For Mg2ZnO3 (P-3m1), we search for the biaxial strain in the (0001) plane that yields a band gap of 3.045 eV within 0.020 eV, running PBEsol calculations in the unnamed plane-wave code. Runs are available at -2.4, -1.2, 0, +1.2 and +2.4 % and at no other settings.

We begin at −2.4 % and obtain 3.115 eV.
With the first run at the edge of the range and its value too high, every remaining candidate lies on one side. The search turns to −1.2 % and obtains 3.043 eV.
This is within the tolerance of the target value, so the search ends.
Between the runs, an interpolation places the exact value of 3.045 eV at about −1.23 %.